## Finding a crystal with a target Young's modulus among crystals that contain scandium

We screen 9 crystals that contain scandium for a Young's modulus of 121.16 GPa, allowing 10.00 GPa, with sequential PET-OMat-S calculations in UPET.

The following table collects the formation energy of each candidate as obtained in earlier calculations.

```
candidate	formation energy (eV/atom)
Sc6Al3Ga2InN12 (P-1)	-1.2024
Y3Sc2InN6 (Cm)	-1.4685
YScAlN3 (Cmmm)	-1.4345
ScTaMn4 (P-6m2)	-0.2198
Sc2FeSe4 (spinel)	-1.1932
ScAlSb2 (P3m1)	-0.2477
Sc5AlN6 (P31m)	-1.7383
ScVSi2 (Pmc2_1)	-0.5340
Sc3AlGa4As8 (Pm)	-0.4933
```

The choice of candidates follows a trend seen in earlier results for crystals that contain scandium. In these, a higher formation energy usually comes with a lower Young's modulus. Our first calculation, for Sc5AlN6, gives 188.52 GPa. This is too high, so we turn to a crystal with a higher formation energy: Y3Sc2InN6, with a formation energy of -1.4685 eV/atom, gives 264.84 GPa. Against expectation, the result for Y3Sc2InN6 is further from the target, so the formation energy gives only partial guidance. We keep searching. To bring the value down, we move to ScVSi2, which has a higher formation energy (-0.5340 eV/atom). Its result is 202.61 GPa. A higher formation energy should lower the result, so we calculate ScTaMn4, with -0.2198 eV/atom, and find 124.68 GPa. This makes it the crystal sought, and the search stops here.